Setting the lattice parameter a of Al2GaInN4 (P-6m2) through the pressure

At what pressure does the lattice parameter a of Al2GaInN4 (P-6m2) come to 3.437 Å, within 0.002 Å? The runs below, done with r2SCAN+D3(BJ)-ATM+SOC in the unnamed plane-wave code, answer this. Keep in mind that we can run it at 0, 2, 4, 6 and 8 GPa, and at no other setting.

I started at 0 GPa, which gave 3.448 Å.

The value so far is too high. Since pressure usually shortens the lattice parameters, the next setting belongs on the side that corrects this, so I tried 4 GPa, which gives 3.431 Å.

The linear estimate from the two latest runs is about 2.6 GPa. At 2 GPa, the nearest setting available, the result was 3.440 Å.

2 GPa and 4 GPa are neighbouring settings, and the target of 3.437 Å lies between their results, but neither comes within the tolerance. The closer of the two is 2 GPa, at 3.440 Å. A straight line between the two results would reach 3.437 Å at about 2.7 GPa.